The task is to find, among 12 films with (110) faces, a crystal whose ionisation energy is 5.307 eV, with a tolerance of 0.100 eV. Each candidate is calculated in turn using LDA in VASP 6.6.1. Previous calculations provide the band gap of each candidate, and the table below gathers them together.

| candidate | crystal structure | film | band gap (eV) |
|---|---|---|---|
| AlP(110) | zinc blende | 3.8 Å | 2.2 |
| ZrO2(110) | I4_1/amd | 5.6 Å | 4.0 |
| Si6SbN5O3(110) | – | 14 Å, Sb at the surface | 0.6 |
| In5Bi2Sb3(110) | – | 11 Å, Bi at the surface | 0.4 |
| NbBO4(110) | I4_1/amd | 8.7 Å | 2.8 |
| Ga3B2N5(110) | – | 8 Å, B at the surface | 1.3 |
| LaLuN2(110) | P4/mmm | 5.0 Å | 0.1 |
| TiO2(110) | P4_2/mnm | 12.9 Å | 2.0 |
| GaCuSe2(110) | I-42d | 7.8 Å | 1.1 |
| Al2Ga3N5(110) | – | 8 Å, Al at the surface | 1.6 |
| ZnTe(110) | zinc blende | 10.6 Å | 1.7 |
| CsSc3Au2Te6(110) | C2/m | 8.0 Å | 0.7 |

The choice is guided by earlier results for films with (110) faces, in which those with a larger band gap mostly have a higher ionisation energy as well.

For the first candidate, In5Bi2Sb3(110), the ionisation energy comes out at 4.366 eV. The result is below the target. We therefore move to a larger band gap and take GaCuSe2(110) (1.1 eV), which gives 5.330 eV. This crystal is therefore the one we were looking for, and no further candidates need checking.